KAuO2 (Cmcm): finding the strain along [001] under uniaxial stress that gives the wanted transverse strain

To find the strain along [001] under uniaxial stress at which the transverse strain of KAuO2 (Cmcm) comes to -0.828 %, give or take 0.080 %, I did a series of MACE-MPA-0 runs in MACE. The only settings available for runs are -2, -1, +1 and +2 %.

The first run, at -1 %, gives 0.402 %. The result so far is too high. Since a crystal that is stretched in one direction usually shrinks across it, I moved to +1 %, which gives -0.425 %. The linear estimate from the last two points is about +2.0 %. I ran the closest available setting, +2 %, and got -0.878 %. That is within the tolerance, so the search ends here.

Below is the full list of runs, in the same order as I carried them out.

| strain (%) | transverse strain (%) |
|---|---|
| -1 | 0.402 |
| 1 | -0.425 |
| 2 | -0.878 |